**Finding a crystal with a set band gap among crystals that contain gallium**

Among 10 crystals that contain gallium, the aim was a band gap of 0.473 eV to within 0.050 eV. Each candidate was calculated in turn with LDA in SIESTA. Before these calculations, the crystal structures were relaxed with PBE.

For guidance, the mean atomic mass was already available for every candidate, as listed.

| candidate | structure | mean atomic mass (u) |
|---|---|---|
| ScGaIn2O6 | P-6m2 | 44.0 |
| Al5GaAs5P | Cm | 50.9 |
| GaInO3 | R3c | 46.5 |
| GaAlSb2 | P-4m2 | 85.1 |
| AlGaInSbAs2 | Pmn2_1 | 80.5 |
| GaCd4Ni5 | P4/m | 81.3 |
| Ga4InP5 | R3m | 54.9 |
| Al4GaSb5 | R3m | 78.6 |
| AlGaInSbAs2 | Pmm2 | 80.5 |
| Sc3GaN4 | Pmmm | 32.6 |

We relied on a trend seen earlier for crystals that contain gallium, where those with a higher mean atomic mass mostly had a smaller band gap.

The first candidate was GaCd4Ni5, with a band gap of 0.000 eV. This was too low, so the next candidate had a lower mean atomic mass: Ga4InP5, at 54.9 u. It gave 0.825 eV. This was too high, so the next candidate had a higher mean atomic mass: AlGaInSbAs2 (Pmn2_1), at 80.5 u. It gave 0.000 eV. Too low: the next choice was Al4GaSb5, whose mean atomic mass was lower at 78.6 u. The result was 0.470 eV. This was the crystal being looked for, and the search ended there.